# ZnS (zinc blende): locating the biaxial strain in the plane normal to [001] that yields a chosen shortest interatomic distance

The aim is to find the biaxial strain in the plane normal to [001] that brings the shortest interatomic distance of ZnS (zinc blende) to 2.321 Å, within a tolerance of 0.001 Å. The calculations are carried out with r2SCAN in the unnamed plane-wave code. The accessible settings are limited to -3, -2.5, -2, -1.5, -1 and 0 %, and the answer is therefore confined to these values.

The initial run at -1 % returned 2.327 Å. Since the value so far is too high and stretching a crystal usually moves its atoms apart, the search continued with -2 %. This run gave 2.321 Å. The target is reached at -2 %, with 2.321 Å, after two runs.